Finding the biaxial strain in the (10-10) plane that gives ZrBeSi (P6_3/mmc) the wanted in-plane stress

The goal is an in-plane stress of 4.21 GPa for ZrBeSi (P6_3/mmc), with a tolerance of 0.50 GPa, and the setting we vary is the biaxial strain in the (10-10) plane. Each run is a PBEsol calculation in VASP. The set of possible runs is limited to -1.5, -0.75, +0.75 and +1.5 %.

At +0.75 %, the first calculation comes out at 2.25 GPa. The current value is too low. It is known that more stretching needs more tensile stress. Following that, the next setting is +1.5 %, with a result of 4.46 GPa.

Since this is within the tolerance of the target value, there is no need for another run. If we interpolate between the runs, exactly 4.21 GPa would come at about +1.415 %.